The aim of this series is to determine at which biaxial strain in the (0001) plane the density of states near the Fermi level of VWSe2S2 (P-6m2) reaches 0.33 states/eV per atom, within 0.01 states/eV per atom. Calculations with PBE+D3(BJ) in GPAW 26.7.0 are used to answer this. Runs are possible at -3, -2, -1 and 0 % and at no other settings.

The initial run was made at 0 % and produced 0.24 states/eV per atom.

The starting setting was the most extreme one available. Its value fell short of the target. Settings on the far side do not exist, so the search moved the other way. With −1 %, the value is 0.27 states/eV per atom.

A straight line through the last two runs reaches the target at about −3.0 %. The nearest available setting is −3 %, which gave 0.33 states/eV per atom.

This lies within the tolerance of the target, and the search is concluded after three runs.